For H5C9SClO (P-1), we look for the pressure at which the band gap comes to 2.78 eV, within 0.02 eV. Each run is a calculation with G0W0@HSE06 in VASP 6.6.1. Before these calculations, the structures had been relaxed with another method, r2SCAN+D3(BJ). Calculations are available only at the following settings: 0, 1.5, 3 and 4.5 GPa.

The search begins at 0 GPa, where the result is 3.23 eV. Since the first run already sat at one end of the range of settings and its value was too high, the remaining candidates all lie on one side of it. Of these, 1.5 GPa comes next, and it gives 3.00 eV. A straight line through the last two runs reaches the target at about 2.9 GPa. The nearest available setting is 3 GPa, which gives 2.86 eV. From a straight line through the two most recent results, the target lies at about 3.9 GPa. So the next run is at 4.5 GPa, the nearest available setting. It gives 2.78 eV. This lies close enough to the target, and we stop here.